Crystals of three elements: locating a target effective hole mass

This entry seeks, among 16 crystals of three elements, one with an effective hole mass of 0.227 mₑ, within 0.040 mₑ. The effective hole mass is calculated for one candidate at a time with PBEsol in Quantum ESPRESSO.

Known values of the minimum direct gap from earlier calculations are collected for all candidates here.

```
candidate     structure  minimum direct gap (eV)
Li2CN2           I4/mmm                    3.645
Ga2BP3            I-4m2                    0.561
Ba3Sc2O6         I4/mmm                    2.007
MgZn3Se4            R3m                    1.368
Ca3V2O8            C2/m                    3.567
TiCoBi     half-Heusler                    1.633
CaHfN2           P4/nmm                    1.787
SrGa2O4              Cc                    2.935
MgSc2O4          I4/mmm                    3.100
Si2SnC3          Cmc2_1                    2.450
Cs2SiP2            Ibam                    1.591
Al2AsP            P-4m2                    1.316
YGa2N3             P3m1                    1.445
Y5InN6             P2/m                    0.558
InAlSb2          Pmn2_1                    0.446
B6PN5                R3                    3.814
```

Earlier results for crystals of three elements show that those with a larger minimum direct gap mostly have a larger effective hole mass. This guides the choice among the candidates.

Ca3V2O8 comes first. Its effective hole mass is 2.196 mₑ. Since the result exceeds the target, InAlSb2 follows, its minimum direct gap being smaller at 0.446 eV. The result is 0.092 mₑ. A straight line through the last two results puts the target at a minimum direct gap of about 0.646 eV. Of the remaining candidates, Ga2BP3 comes nearest (0.561 eV) and gives 0.235 mₑ. This crystal matches the target of 0.227 mₑ and is the one that was looked for. The search ends after three runs.